# Which of the crystals that contain indium has the wanted band gap

We search 9 crystals that contain indium for a band gap of 1.031 eV, allowing 0.070 eV. The candidates are calculated one after another with HSE06, using VASP. The crystal structures were relaxed beforehand with r2SCAN. Each candidate's mean atomic mass is already available, as the table shows.

| candidate | structure | mean atomic mass (u) |
|---|---|---|
| GaInBP3 | Imm2 | 48.0 |
| Ga3In2N5 | I-4m2 | 50.9 |
| VIn3O6 | R3 | 49.1 |
| GaInN2 | Cm | 53.1 |
| In2GeTe2S2 | Imm2 | 88.8 |
| GaInBiAs | P-4m2 | 117.1 |
| InH3NF3 | Aem2 | 23.6 |
| AlIn5Sb6 | P3m1 | 111.0 |
| Ga2In4As3P3 | P1 | 76.4 |

Earlier results for crystals that contain indium show that those with a higher mean atomic mass mostly have a smaller band gap. This guides the choice.

The search starts with AlIn5Sb6, which gives 0.561 eV.

This is too low, so the next candidate should have a lower mean atomic mass: In2GeTe2S2, with 88.8 u. It gives 0.000 eV.

The result for In2GeTe2S2 moved away from the target, against the rule of thumb, so the mean atomic mass is not all that counts. The search continues. To bring the value up, we pick a crystal whose mean atomic mass is lower: Ga2In4As3P3, at 76.4 u. The result is 1.024 eV.

The search is therefore complete after three runs, and this crystal is the answer.